**Surface energy of MoGe2 (I4/mmm) as a function of thickness of a film with (101) faces**

The aim of this series of runs is to find the thickness of a film with (101) faces at which the surface energy of MoGe2 (I4/mmm) reaches 1.59 J/m², within 0.01 J/m². Each run is a PBE calculation in Quantum ESPRESSO. Runs can be carried out at 6.2, 9.3, 12.4 and 15.5 Å and at no other settings.

The search begins at 12.4 Å, where the result is 1.52 J/m².

This is too low, and a single run does not show which way to move, so a second run is made at 6.2 Å, which gives 1.60 J/m². With this the search was complete, since the result is within the tolerance.